# Finding the biaxial strain in the (0001) plane that gives Al2CdSnO6 (P-3m1) a target strain normal to the plane

Runs with MACE-MPA-0+D3(BJ) in MACE are used to find the biaxial strain in the (0001) plane at which the strain normal to the plane of Al2CdSnO6 (P-3m1) equals 3.8 % within 0.4 %. Calculations are available only at the following settings: -2, -1, +1 and +2 %.

The search begins at +1 %, with a result of −2.3 %.

The value so far is too low. Since a crystal that is stretched in a plane usually gets thinner across it, the next run moves to −1 %, which gives 1.9 %.

Drawing a straight line through the last two results puts the target near −1.9 %. At the nearest setting, −2 %, the result is 3.6 %.

With this value inside the tolerance, no further runs are needed.